We seek the biaxial strain in the (001) plane at which YGe3 (Cmcm) has a density of 6.434 g/cm³ (tolerance 0.010 g/cm³). The density is calculated with PET-MAD-S 1.6, using UPET 0.3.1. We may carry out runs at -3, -2, -1 and 0 % and at no intermediate or additional settings.

The first run, at 0 %, gives 6.174 g/cm³.
The current result is too low. Given that stretching a crystal usually lowers its density, -2 % is the sensible next choice, and it yields 6.350 g/cm³.
A straight line through the last two runs reaches the target at about -3.0 %. The nearest available setting is -3 %, which gives 6.437 g/cm³.
That lies within the tolerance, and the search is complete after three runs.